Task: find which of 8 crystals of three elements had a volume per atom of 15.52 Å³, within 0.60 Å³. The volume per atom was calculated with PBE+D4 in CP2K 2026.2, one candidate at a time. Listed below is the mean atomic mass of each candidate, known in advance.

| candidate | structure | mean atomic mass (u) |
|---|---|---|
| AgBiCl4 | C2/m | 76 |
| In5SbAs4 | I-4m2 | 100 |
| MgZn2S3 | I-4m2 | 42 |
| CaLiO2 | P4/mmm | 20 |
| Ga2AsN | P-4m2 | 57 |
| KBiS2 | R-3m | 78 |
| CaCdBr4 | P2/m | 79 |
| MgZn2Se3 | I-4m2 | 65 |

The next candidate was chosen using earlier results for crystals of three elements, in which a higher mean atomic mass mostly came with a larger volume per atom.

The first crystal calculated was AgBiCl4, with a result of 27.53 Å³. Above target, so the search went to MgZn2S3, whose mean atomic mass of 42 u is lower. Result: 20.60 Å³. Result too high. Moved to a lower mean atomic mass with CaLiO2 (20 u): 11.67 Å³. Stopped the search after three runs. The results and the search rule placed the mean atomic mass of the wanted crystal between 20 u and 42 u. No remaining candidate had a mean atomic mass in that range. The closest was CaLiO2, with 11.67 Å³.